Which of 9 crystals of space group R-3 that contain oxygen has a minimum optical phonon frequency of 130.9 cm⁻¹, within 4.0 cm⁻¹? We calculated the minimum optical phonon frequency with r2SCAN in the unnamed plane-wave code, one candidate at a time. The table below lists the mean nearest-neighbour distance of each candidate from earlier calculations.

```
candidate  mean nearest-neighbour distance (Å)
CdGeO3                                   1.948
CdPbO3                                   2.167
Na2MgC2O6                                1.546
HfCdO3                                   2.081
Sc3GaO6                                  2.024
Ba2SrRuO6                                2.129
LiTaO3                                   1.954
MgTiO3                                   1.900
WTeO6                                    1.899
```

For crystals of space group R-3 that contain oxygen, earlier results show that the minimum optical phonon frequency is mostly lower where the mean nearest-neighbour distance is larger. The search made use of this.

We began with Sc3GaO6, which gives 173.7 cm⁻¹.

To lower the result, we chose CdPbO3, whose mean nearest-neighbour distance is larger (2.167 Å). This gives 90.2 cm⁻¹.

A straight line through the last two results points to a mean nearest-neighbour distance near 2.097 Å. The nearest candidate left is HfCdO3 (2.081 Å), and it gives 105.9 cm⁻¹.

The search ended without a match. From the results so far and the search rule, the wanted crystal should have a mean nearest-neighbour distance between 2.024 Å and 2.081 Å. None of the untried candidates lies in this range. The closest result was that of HfCdO3, with 105.9 cm⁻¹.